This section determines which biaxial strain in the (10-10) plane brings the in-plane stress of NbMoSeS3 (P3m1) to 2.536 GPa within 0.300 GPa, using rev-vdW-DF2 in CP2K. Calculations are available only at -2.4, -1.2, +1.2 and +2.4 %.

The search starts at +1.2 %, where the result is 1.340 GPa. So far the value is too low. It is known that more stretching needs more tensile stress. The next run accordingly used +2.4 % and obtained 2.463 GPa. The result is close enough to 2.536 GPa to lie within the tolerance, so the search stops here.